## Screening crystals of space group R-3m for a desired maximum zone-centre phonon frequency without LO shift

The question considered here is which of 10 crystals of space group R-3m reaches a maximum zone-centre phonon frequency without LO shift of 240 cm⁻¹ to within 10 cm⁻¹. Calculations in VASP with PBEsol address it, candidate by candidate. The following table lists the bulk modulus of the candidates, taken from earlier calculations.

```
candidate    bulk modulus (GPa)
Ga2TeS                    64.94
K4CdBi2                   11.88
GeSb2Te2Se2               56.98
ZrNiSi4                  140.86
HfZnN2                   212.63
CsLuF4                    59.37
RbLaO2                    71.87
CaMgO2                   132.49
NaGaSe2                   47.57
LuAgS2                    80.42
```

As earlier results for crystals of space group R-3m show, those with a higher bulk modulus mostly have a higher maximum zone-centre phonon frequency without LO shift as well, and this relationship informs the order in which candidates are examined.

The calculation for HfZnN2, taken first, gives 631 cm⁻¹. To lower the result, a candidate with a lower bulk modulus is selected, namely RbLaO2 (71.87 GPa). It yields 411 cm⁻¹. Since the result exceeds the target, the next candidate is chosen with a lower bulk modulus. This is NaGaSe2, with a bulk modulus of 47.57 GPa, and its calculation yields 237 cm⁻¹. This crystal is therefore the one that was sought, and the search ends after three runs.